**Search over strain along [100] under uniaxial stress for a prescribed uniaxial stress of Zn5CdO6 (Cm)**

To identify the strain along [100] under uniaxial stress giving a uniaxial stress of 0.9 GPa (tolerance 0.2 GPa) for Zn5CdO6 (Cm), we performed PET-OMAD-S calculations in UPET at several settings. Runs are available at -2, -1, +1 and +2 % and at no other settings.

A calculation at -2 % gives a value of -1.9 GPa. The value obtained so far is too low. Since more stretching needs more tensile stress, the next run was made at -1 %, which gives -1.0 GPa. A straight line through the last two runs reaches the target at about +1.1 %. The nearest available setting is +1 %, which gives 0.9 GPa. This lies within the tolerance, and the search ends here.